The aim is to find, by calculation with r2SCAN in the unnamed plane-wave code, the thickness of a film with (110) faces for which the mean nearest-neighbour distance of AlN (zinc blende) equals 1.8405 Å within 0.0020 Å. Calculations are available at 6.2, 9.3, 12.4 and 15.6 Å and at no other settings.

A first calculation is made at 15.6 Å and returns 1.8613 Å. The first run was placed at one end of the range of settings, and its result came out too high. Only settings on one side are left to try, so the search moves to 9.3 Å, which gives 1.8409 Å. The target of 1.8405 Å is thereby met within the tolerance, after two runs in all.